A target mean nearest-neighbour distance among crystals of space group I-42d

Using PBEsol+D3(BJ) in SIESTA, we calculate the mean nearest-neighbour distance of 12 crystals of space group I-42d one at a time until one reaches 2.777 Å, within 0.010 Å. The table below gives the mean atomic mass of each candidate, which is already known.

```
candidate,mean atomic mass (u)
MgHgTe2,120
ZnGeP2,50
MgSiP2,29
GaCuTe2,97
MgHgS2,72
MgGeAs2,62
SiS2,31
MgPbP2,73
ZnGeAs2,72
SnS2,61
GaCuSe2,73
GaCuS2,49
```

Since earlier results for crystals of space group I-42d show that a higher mean atomic mass mostly comes with a larger mean nearest-neighbour distance, we choose the next candidate with this in mind.

We start with ZnGeP2 and obtain a mean nearest-neighbour distance of 2.335 Å. That is too low, so the next candidate should have a higher mean atomic mass: MgHgTe2, with 120 u, which gives 2.773 Å. The search is thus finished after two runs, since this crystal is the one we set out to find.